### A wanted formation energy within a set of crystals of four elements

We have 11 crystals of four elements and want one with a formation energy of −1.579 eV/atom, give or take 0.050 eV/atom. The formation energy is calculated with PBE+D3(BJ), using VASP 6.6.1, for one crystal at a time.

The following table gives the volume per atom for each candidate, as obtained in earlier calculations.

| candidate | structure | volume per atom (Å³) |
|---|---|---|
| LiNbSe2O7 | Cmcm | 13.4 |
| TaWSe2S2 | Pm | 19.4 |
| TiVSe2S2 | P2/m | 18.2 |
| VBiP2Br2 | P-6m2 | 23.7 |
| CuAu3Sn2Sb2 | P2/m | 22.0 |
| WMoSeS3 | Cm | 17.9 |
| ZrSnTe2S2 | P3m1 | 26.0 |
| VMo3Se3S5 | P3m1 | 18.0 |
| Bi3As3Te4Se2 | P3m1 | 27.9 |
| V2Mo2TeS7 | P3m1 | 17.6 |
| CuSbCl2F2 | Pmn2_1 | 18.3 |

Among crystals of four elements, a larger volume per atom has mostly gone with a higher formation energy in earlier results. This tells us where to look first.

We start with ZrSnTe2S2. Its formation energy is −0.750 eV/atom.

The result is above the target, so the next candidate should have a smaller volume per atom. We take TiVSe2S2, whose volume per atom is 18.2 Å³, and get −1.039 eV/atom.

Since we are above the target, we move to a smaller volume per atom. The candidate is LiNbSe2O7 (13.4 Å³), and it gives −1.608 eV/atom.

This result agrees with −1.579 eV/atom within the tolerance, and the search ends with this crystal after three runs.